For Ti2NbN3 (P-3m1) we are looking for the strain along [0001] under uniaxial stress that gives a transverse strain of 0.5 %, with a tolerance of 0.1 %. The calculations use PBE in Quantum ESPRESSO 7.5. The settings we can run are -1.5, -0.75, +0.75 and +1.5 %, and those are the only ones available to us.

First we try +1.5 %. The result is -0.5 %. The value so far is too low. We know that a crystal that is stretched in one direction usually shrinks across it, so the next setting should be on the side this points to. That is +0.75 %, and it gives -0.2 %. From the last two runs, a linear estimate says about -1.00 %. We go to -0.75 %, as close as we can get, and the result is 0.2 %. If we draw a straight line through the last two points, it hits the target near -1.87 %. So we run at -1.5 %, the closest available setting, and get 0.5 %. Close enough, so no further runs are needed.